Finding the share of O replaced by Se that gives GeO2 (P3_121) a chosen formation energy

Goal: find the share of O replaced by Se at which the formation energy of GeO2 (P3_121) equals −0.1557 eV/atom to within 0.0800 eV/atom. Method: PBEsol calculations in the unnamed plane-wave code. For this question, the set of allowed settings is fixed: 0, 66.7, 83.3 and 100 %.

We start at 66.7 %. The result is −0.5884 eV/atom.

The value is below the target. With only one run we cannot tell which way to move, so we try 0 %. The result is −1.6609 eV/atom.

A straight line through the last two runs reaches the target at about 94 %. The nearest available setting is 100 %, and it gives −0.1458 eV/atom.

The result meets the target of −0.1557 eV/atom within the tolerance. The search stops here.

The following table summarizes every run above, listed in the sequence in which it was done.

| share replaced (%) | formation energy (eV/atom) |
|---|---|
| 66.7 | −0.5884 |
| 0 | −1.6609 |
| 100 | −0.1458 |